Question: which of 10 crystals of space group Cc that contain sulfur reaches a band gap of 2.070 eV, to within 0.060 eV? Candidates are run one after another with PBE in VASP. The table below gives the known mean atomic mass of each candidate.

```json
[
  {"candidate": "HfAu2S3", "mean atomic mass (u)": 111.4},
  {"candidate": "Au2SiS3", "mean atomic mass (u)": 86.4},
  {"candidate": "Cd3Se2S", "mean atomic mass (u)": 87.9},
  {"candidate": "Si2CSO", "mean atomic mass (u)": 23.2},
  {"candidate": "SrAgAsS3", "mean atomic mass (u)": 61.1},
  {"candidate": "CsGaTeS", "mean atomic mass (u)": 90.6},
  {"candidate": "Na2In2GeS6", "mean atomic mass (u)": 49.1},
  {"candidate": "Au2SnS3", "mean atomic mass (u)": 101.5},
  {"candidate": "BaLiB3S6", "mean atomic mass (u)": 33.6},
  {"candidate": "Li2GeS3", "mean atomic mass (u)": 30.4}
]
```

In earlier results for crystals of space group Cc that contain sulfur, the ones with a higher mean atomic mass have mostly had a smaller band gap. We use this to pick the next candidate.

1. Starting with BaLiB3S6, we get 2.803 eV.
2. Too high. We move to a higher mean atomic mass and try SrAgAsS3 (61.1 u), which gives 1.992 eV.
3. Drawing a straight line through the last two points, the target should sit near a mean atomic mass of 58.5 u. Na2In2GeS6 is nearest among those left, with 49.1 u, and comes out at 2.255 eV.

We stopped here without finding a suitable crystal. Judging by the data collected and the rule that guided the choices, a mean atomic mass from 49.1 u to 61.1 u is what's needed. None of the candidates not yet computed sits in that window. The best we got was 1.992 eV, for SrAgAsS3.